Using PBEsol in Quantum ESPRESSO 7.5, I searched for the share of Al replaced by Ga at which AlIn3N4 (P3m1) has a volume per atom of 14.39 Å³, to within 0.01 Å³. The available runs cover 0, 33.3, 66.7 and 100 % and nothing in between.

My first calculation is at 33.3 %. It gives 14.22 Å³.

The value is too low. With a single run I cannot tell the direction, so I make a second run at 100 %, which gives 14.39 Å³.

That is within the tolerance, so I ended the search here after two runs.